# Searching crystals of space group I4/mmm for a target minimum optical phonon frequency

Among 12 crystals of space group I4/mmm, we look for a minimum optical phonon frequency of 95.20 cm⁻¹, with a tolerance of 3.00 cm⁻¹. The minimum optical phonon frequency is calculated with EAM in LAMMPS, one crystal after another. The table below lists the mean nearest-neighbour distance of each candidate, taken from earlier calculations.

```
candidate  mean nearest-neighbour distance (Å)
Pd2Pt3                                   2.748
CoNi2Pd                                  2.575
CuPt2                                    2.627
Fe2CoPt                                  2.562
CuAg3                                    2.829
Co4Cu3Ag                                 2.543
AlPd7                                    2.750
Fe4Pd                                    2.489
Fe2CoNi                                  2.514
FePd4Pt3                                 2.712
Cu4Ag5                                   2.670
Fe2CoPd                                  2.604
```

For crystals of space group I4/mmm, earlier results suggest that as the mean nearest-neighbour distance rises, the minimum optical phonon frequency tends to fall. That helps in choosing which candidate to try. The first candidate is Pd2Pt3, and its minimum optical phonon frequency comes out as 65.73 cm⁻¹. Since the value is too low, we move to Cu4Ag5, which has a smaller mean nearest-neighbour distance (2.670 Å). The result is 70.21 cm⁻¹. We need a higher value, so we choose Fe2CoPd with its smaller mean nearest-neighbour distance of 2.604 Å. It gives 144.12 cm⁻¹. A straight line through the last two points reaches the target at a mean nearest-neighbour distance near 2.648 Å. The best match left is CuPt2, with a mean nearest-neighbour distance of 2.627 Å, which gives 95.25 cm⁻¹. The search ends here, since this crystal is the one sought.